The search covers 12 crystals that contain tin. The goal is a refractive index at 589 nm with excitons of 1.931, within 0.020. Each candidate is calculated in turn with G0W0+BSE in VASP. The crystal structures used here were relaxed beforehand with HSE06. For all candidates the mean atomic mass is known in advance.

| candidate | structure | mean atomic mass (u) |
|---|---|---|
| Ba2ZrSnO6 | Fm-3m | 58.1 |
| SrSnO3 | Pnma | 50.9 |
| Ba2TiSnO6 | Fm-3m | 53.7 |
| BaSnO3 | cubic perovskite | 60.8 |
| Li8GeSnO8 | Amm2 | 20.8 |
| BaCaSnO4 | Cmc2_1 | 51.4 |
| ZrSiGeSnO8 | I-4m2 | 36.6 |
| Ba2TiSnO6 | P4mm | 53.7 |
| SiGeSn2O8 | I-4m2 | 38.8 |
| BaSrSnO4 | Cmc2_1 | 58.2 |
| SnO2 | rutile | 50.2 |
| SnSiO4 | F-43m | 35.1 |

In crystals that contain tin, mean atomic mass and refractive index at 589 nm with excitons mostly rise together, according to earlier results. So a higher mean atomic mass points to a higher refractive index at 589 nm with excitons. This guides the choice. The first candidate is Ba2ZrSnO6. Its refractive index at 589 nm with excitons comes out at 2.031. The result lies above the target. Next is Ba2TiSnO6 (Fm-3m), with a lower mean atomic mass of 53.7 u. It gives 2.293. Ba2TiSnO6 (Fm-3m) moved the result the wrong way despite its mean atomic mass. The mean atomic mass does not decide everything. The search continues. Since the value is too high, the next crystal should have a lower mean atomic mass. The choice is SnSiO4, at 35.1 u, and it yields 1.440. The linear estimate from the last two results is a mean atomic mass of about 45.8 u. Among the remaining candidates, SnO2 is nearest, with 50.2 u. The result is 2.051. This is above the target. A candidate with a lower mean atomic mass is needed, and SiGeSn2O8 (38.8 u) is chosen. It gives 1.945. This crystal matches the target. The search ends after five runs.